Calculations with PBEsol+D3 in SIESTA are used to determine the number of layers at which ZnGeBr6 (R3) reaches a band gap of 1.09 eV, allowing a deviation of 0.01 eV. Calculations are available only at 1, 2, 3 and 5 layers, so the answer can be given only in terms of these settings.

At 2 layers, the initial run produces 1.24 eV.

Since the result is too high and the direction of change is not yet known, a second run is carried out at 3 layers, which yields 1.20 eV.

The change went the right way without going far enough, so a run further along, at 5 layers, follows. It gives 1.09 eV.

This lies within the tolerance of the target, and the search therefore ends here.